There are 13 crystals that contain copper to choose from. We want one with a net spin moment per atom of 0.549 μB, give or take 0.020 μB. We calculate one candidate at a time with PBEsol in VASP.

We already have the density of states near the Fermi level for each candidate from earlier calculations. Here they are.

| candidate | DOS within 0.2 eV of the Fermi level (states/eV per atom) |
|---|---|
| CoNi2Cu (F-43m) | 1.1 |
| AlCoCu4Ag2 (Pmm2) | 0.7 |
| ZnCuO2 (P-4m2) | 0.7 |
| In2FeCu4Mo (R-3m) | 0.9 |
| NiCu2Ag (R-3m) | 0.5 |
| MnAl2Cu (P4/mmm) | 0.5 |
| CoCu4Ag (R-3m) | 1.0 |
| NiCu (WC type) | 0.9 |
| La2CoCuSb4 (P-4m2) | 0.7 |
| Mg3Cu2O5 (R-3m) | 0.7 |
| FeCoCuPd (Pmmm) | 0.8 |
| Nb2CoCu (P4/mmm) | 0.8 |
| Al3CoNiCu (P4mm) | 0.3 |

Among crystals that contain copper, a higher density of states near the Fermi level mostly goes with a larger net spin moment per atom. This is known from earlier results. It guided my choice.

We start with ZnCuO2. The result is 0.188 μB. This is too low. So we pick a crystal with a higher density of states near the Fermi level: In2FeCu4Mo, with 0.9 states/eV per atom. It gives 0.541 μB. The value is close enough to 0.549 μB. This crystal is the answer.